At which pressure does the lattice parameter a of YB2 (P6/mmm) come to 3.23 Å, within 0.01 Å? PBE calculations in CP2K were used to find out. The available runs covered 0, 3, 6 and 12 GPa, and nothing in between or beyond.

A first calculation at 6 GPa returned 3.26 Å.

It was known that pressure usually shortens the lattice parameters. As the current value was too high, the search moved to 12 GPa, which gave 3.23 Å. The search ended at 12 GPa, where 3.23 Å met the target. It required two runs in all.